Finding the biaxial strain in the (11-20) plane that gives SiGe (P-3m1) a chosen density

For SiGe (P-3m1), I searched for the biaxial strain in the (11-20) plane that gives a density of 3.66 g/cm³ within 0.01 g/cm³, using calculations with PBE in VASP. Only 0, +0.8, +1.6 and +2.4 % could be used as settings in my runs.

I began with a run at 0 %, which gave 3.81 g/cm³. The value so far was too high. Since stretching a crystal usually lowers its density, I moved to +1.6 %, which gave 3.72 g/cm³.

A linear estimate from the last two runs put the target at about +2.67 %. I could not use that value exactly, so I ran +2.4 % instead and obtained 3.67 g/cm³. The result is within the tolerance, which ended the search after three runs.